Problem: from 11 films with (001) faces, find a crystal with an ionisation energy of 7.947 eV (tolerance 0.100 eV). The ionisation energy is computed with HSEsol in VASP for one candidate at a time. All calculations used structures previously relaxed with PBE. Earlier calculations have already determined the band gap of each candidate. These values are listed here.

```
candidate       crystal structure                     film  band gap (eV)
BaMgAg2O4(001)                  –   9 Å, Mg at the surface           1.89
SiGe(001)                    Pnma         10.3 Å, H-capped           1.27
SnTe(001)               rock salt                    9.6 Å           0.61
TiO2(001)                P4_2/mnm                    5.9 Å           4.21
SrO(001)                        –  13 Å, Sr at the surface           3.55
Ba2Sr3O5(001)                   –  13 Å, Ba at the surface           2.17
MgHf2O5(001)                 Cmcm                   10.5 Å           4.96
Si(001)                   diamond          5.5 Å, H-capped           2.71
Si5Se2O8(001)                   –   9 Å, Se at the surface           3.49
ZrTiO4(001)                  P2/c                   10.3 Å           3.78
ScAlN2(001)                     –   9 Å, Al at the surface           1.51
```

Earlier results for films with (001) faces show that those with a larger band gap mostly have a higher ionisation energy. This guides the choice of candidates. The calculation for ZrTiO4(001), the first candidate, gives an ionisation energy of 7.274 eV. The value is too low. Moving to a larger band gap, we calculate TiO2(001), whose band gap is 4.21 eV, and obtain 7.977 eV. The search ends here after two runs: this crystal meets the target.